Using SevenNet with SevenNet-l3i5, candidates from 11 crystals that contain silicon are calculated one by one until the density matches 4.5 g/cm³ within 0.3 g/cm³. Each candidate's mean atomic mass is given below. It does not need to be calculated:

```
candidate          structure  mean atomic mass (u)
PdPtSi                    Pm                109.86
TiSiO4                  Pmma                 23.32
Zr3Mn3Ir3Si2Ge          Imm2                 95.33
VSiGe                   F222                 50.55
Si5C                    P3m1                 25.41
CaAu2Si2              I4/mmm                 98.04
RuMoSi          half-Heusler                 75.03
HfTi3Si4                Pmmm                 54.30
Mg2SiSnO6                 Cm                 29.14
Sr2HfSi2O8              P4bm                 41.38
Ba3CaSi8                Cmmm                 56.40
```

Among crystals that contain silicon, earlier results show that a higher mean atomic mass mostly goes with a higher density. We use this to choose the next candidate.

We start with PdPtSi. Its density comes out as 12.4 g/cm³. Since the result is too high, we pick a crystal with a lower mean atomic mass, namely Sr2HfSi2O8 (41.38 u), and get 4.7 g/cm³. This crystal matches the target of 4.5 g/cm³ within the tolerance, so it is the one we were looking for.